### Controlling the density of MnCu3 (Pmmm) by biaxial strain in the (001) plane

For MnCu3 (Pmmm), we seek the biaxial strain in the (001) plane at which the density comes to 8.501 g/cm³ within 0.030 g/cm³, using PBEsol calculations in VASP 6.6.1. Calculations are available only at -3, -1.5, 0, +1.5 and +3 %, so the answer must be chosen from these settings.

A first calculation at -3 % yields 8.953 g/cm³.

It is known that stretching a crystal usually lowers its density. The present value is too high, so the search moves to 0 % and obtains 8.660 g/cm³.

A straight line through the last two runs reaches the target near +1.6 %. The nearest available setting, +1.5 %, gives 8.491 g/cm³.

This agrees with the target of 8.501 g/cm³ within the tolerance, so the search ends after three runs.

The following table summarizes every run in the sequence in which it was carried out.

| strain (%) | density (g/cm³) |
|---|---|
| -3 | 8.953 |
| 0 | 8.660 |
| 1.5 | 8.491 |